The aim is to find, among 14 crystals of three elements, a crystal whose band gap is 1.38 eV within 0.20 eV. Each candidate is calculated in turn with r2SCAN in GPAW. Before these calculations, the structures were relaxed with LDA. Below, each candidate is listed with its known mean atomic mass.

```
candidate                  mean atomic mass (u)
GaCuO2 (P6_3/mmc)                         41.32
MgSnO3 (R-3)                              38.20
SrZrO3 (Amm2)                             45.37
Ga2AsP (Pmn2_1)                           61.34
MgGeO3 (R-3)                              28.99
HfWO4 (I-4m2)                             71.05
TaNiSi (half-Heusler)                     89.24
BeGeAs2 (R3m)                             57.87
LiBSe2 (P3m1)                             43.92
SrZrO3 (cubic perovskite)                 45.37
GeSnTe2 (Cm)                             111.63
MgCuAg (Imma)                             65.24
NaNbO3 (cubic perovskite)                 32.78
SnSiO4 (Cmmm)                             35.13
```

For crystals of three elements, earlier results link the mean atomic mass to the band gap. Those with a higher mean atomic mass mostly have a smaller band gap. The search makes use of this trend. Starting with LiBSe2, the result is 0.39 eV. Too low a result calls for a lower mean atomic mass. The candidate MgGeO3, at 28.99 u, gives 4.99 eV. A linear estimate from the last two results places the target near a mean atomic mass of 40.71 u. The closest remaining candidate is GaCuO2, at 41.32 u, which gives 1.42 eV. This crystal meets the target within the tolerance. The search is complete.